The exercise asked which of 11 crystals of three elements had a transverse speed of sound of 1.22 km/s, within 0.09 km/s. The transverse speed of sound was calculated with SevenNet-0 in SevenNet 0.13.0, one candidate at a time.

The volume per atom of each candidate was already known from earlier calculations and is listed below.

| candidate | structure | volume per atom (Å³) |
|---|---|---|
| ZnNiAg | P-62m | 14.5 |
| NbAlO4 | Pbcn | 10.4 |
| Ta3NbN4 | C2 | 11.0 |
| Ta2Co12P7 | P-6 | 11.4 |
| YGaO3 | R3c | 11.7 |
| In6As5P | Cm | 29.0 |
| NbPt6Mo | P-6m2 | 15.9 |
| NiCuRu | P3m1 | 12.3 |
| HfTi2N3 | Immm | 10.4 |
| Ni2CuS4 | spinel | 15.5 |
| HgCdSe2 | P3m1 | 30.5 |

Earlier data on crystals of three elements showed a larger volume per atom mostly paired with a lower transverse speed of sound. The next candidate was chosen with this in mind. The first candidate was In6As5P, whose transverse speed of sound came out as 1.86 km/s. The last value exceeded the target, so HgCdSe2, with its larger volume per atom of 30.5 Å³, was calculated next, giving 1.28 km/s. This crystal fell within the tolerance, so the search was complete after two runs.